Which of 14 crystals of two elements has a minimum direct gap of 2.86 eV, within 0.10 eV? To answer this, candidates are calculated one after another using MS2 in GPAW. Each structure had already been relaxed with PBEsol, and these calculations were performed on the resulting geometries.

The mean atomic mass is already known for every candidate and is listed below.

```
candidate	mean atomic mass (u)
Si2Sn (P3m1)	58
SrO (P6_3/mmc)	52
GaN (wurtzite)	42
FeSe2 (Pnnm)	71
ZnO (P4_2/mnm)	41
MgS (P6_3mc)	28
Ga2O3 (R-3)	37
PbBr2 (rutile)	122
Cs3Bi (Fm-3m)	152
BN (zinc blende)	12
Ga2O3 (R-3c)	37
In2Te3 (Imm2)	122
TiO2 (fluorite)	27
CdS (zinc blende)	72
```

For crystals of two elements, previous results indicate that the minimum direct gap is mostly smaller where the mean atomic mass is higher, and the search makes use of this. Starting with Si2Sn gives a minimum direct gap of 0.65 eV. Since the result is below the target, BN is chosen next for its lower mean atomic mass of 12 u. Its result is 9.81 eV. With the value above the target, a candidate with a higher mean atomic mass is needed, and SrO (52 u) gives 2.88 eV. This meets the target of 2.86 eV to within tolerance, and the search among the crystals ends.